The aim is to find the share of Ti replaced by Hf that brings the band gap of TiSiO4 (P2) to 4.003 eV, within a tolerance of 0.040 eV. The calculations are carried out with PBEsol in GPAW. Only the settings 0, 33.3, 66.7 and 100 % were available for the calculations.

The initial run at 100 % returned 4.751 eV. Because the first run was made at the extreme setting and its result was too high, the search can proceed in one direction only. The run at 33.3 % followed and gave 4.167 eV. A straight line through the last two runs reaches the target at about 15 %. The nearest available setting, 0 %, gave 4.019 eV. The result agrees with the target of 4.003 eV within the tolerance, so no further runs are needed. The search took three runs.